## Search over strain along [010] under uniaxial stress for a chosen volume per atom of NbMo3 (Cmmm)

Goal: a volume per atom of 15.66 Å³ for NbMo3 (Cmmm), within 0.01 Å³, by adjusting the strain along [010] under uniaxial stress. All runs use PBEsol in GPAW 26.7.0. The available settings are -2, -1, 0, +1 and +2 %. I cannot run the calculation at any other value.

I start at 0 %, which gives 15.78 Å³.
At this point the result was too high. It is known that stretching a crystal usually gives it more volume, so the next run used −1 % and gave 15.72 Å³.
Drawing a straight line through the last two points, I expect the target at about −2.0 %. The run at −2 %, the nearest setting, gives 15.67 Å³.
The value is within the tolerance, which completes the search in three runs.

For reference, here are all the runs from this workflow in the order in which they were carried out.

```
strain (%)  volume per atom (Å³)
0                          15.78
−1                         15.72
−2                         15.67
```